### A search of crystals of space group R3m by band gap

The question is which of 13 crystals of space group R3m has a band gap of 1.69 eV, within 0.07 eV. I calculated the band gap for one candidate at a time, with PBEsol in CP2K. The geometries come from an earlier relaxation with LDA. That is not the method behind the values here.

Below is the mean atomic mass of each candidate, known before the search.

```
candidate,mean atomic mass (u)
Al2Ga2As3P,56.1
MgScGaO4,29.0
SiC,20.0
HfTi4CN4,43.8
GaAgTeO,80.3
AlGa4As3P2,59.3
TaCuWMo3,119.4
InBP2,46.9
Nb3Co7Mo3,75.3
AlGa4P5,46.1
ScZnInO4,41.3
InGaZnO4,44.8
Zn4CdSe2S3,62.8
```

I went by a trend seen in earlier results for crystals of space group R3m. Those with a higher mean atomic mass mostly have a smaller band gap.

AlGa4As3P2 came first. Its band gap is 0.92 eV.

That is too low. So the next candidate has a lower mean atomic mass: HfTi4CN4, at 43.8 u. It gives 0.00 eV.

The rule of thumb doesn't hold for HfTi4CN4. Its result moved away from the target, so mean atomic mass is not the whole story. Since the last value is too low, the next candidate is SiC, with a lower mean atomic mass of 20.0 u. We obtain 1.65 eV.

This is the one. The search among the crystals stops here.